### Biaxial strain in the (0001) plane needed for a target band gap in Y2O3 (R-3c)

The biaxial strain in the (0001) plane giving Y2O3 (R-3c) a band gap of 8.04 eV (within 0.02 eV) is sought. Each run uses GLLB-SC in GPAW 26.7.0. Before the runs, all structures had been relaxed with PBE. Runs are available only at -1.5, -0.75, 0, +0.75 and +1.5 %.

At 0 %: 8.12 eV. Value too high. Probe at +1.5 % to find the direction: 7.96 eV. Estimate by straight line: +0.75 %. Next run at +0.75 %: 8.08 eV. Result: no setting qualifies. Closest is +0.75 % with 8.08 eV. The target of 8.04 eV lies between the values for +0.75 % and +1.5 %, two neighbouring settings, and interpolating linearly between them places it at about +1.00 %.